PBEsol calculations in VASP, done one candidate at a time, are used to find which of 9 crystals of space group Imm2 has a density within 0.30 g/cm³ of 12.20 g/cm³.

For all candidates, the mean atomic mass is known in advance:

```
candidate  mean atomic mass (u)
InB2P3                       38
Ir3Ru                       169
YScAlN3                      34
Zr2HfCN2                     67
Al2InAsP2                    51
Ag2GeS3                      64
Zr4HfCN4                     61
In5As2P3                     82
Ru3Mo                       100
```

For crystals of space group Imm2, earlier results suggest that the density is mostly higher where the mean atomic mass is higher. We use this as a guide.

YScAlN3 is the first candidate. Its result is 4.91 g/cm³.

The result lies below the target, so we pick In5As2P3, whose mean atomic mass of 82 u is higher. Its result is 5.12 g/cm³.

Because the last result is too low, the next choice is Ir3Ru, a crystal with a higher mean atomic mass (169 u). It gives 20.21 g/cm³.

The result is too high. Going to a lower mean atomic mass leads us to Ru3Mo (mean atomic mass 100 u), with a result of 12.02 g/cm³.

This crystal meets the target within the tolerance, and no further candidates need to be checked.